We look for the biaxial strain in the (001) plane that brings the band gap of Zr3HfO8 (P-4m2) to 3.75 eV, allowing a tolerance of 0.02 eV. The calculations use PBEsol in VASP. Since calculations could be done at 0, +0.75, +1.5 and +2.25 % only, the question must be answered among these values.

A first calculation at 0 % yields 4.07 eV. Too high at the outermost setting: the remaining candidates all lie on one side. Moving to +0.75 %, we obtain 3.92 eV.

Fitting a straight line to the last two runs puts the target at about +1.60 %. We take +1.5 %, as close as we can get, and find 3.76 eV. That is close enough to 3.75 eV, and the search stops after three runs.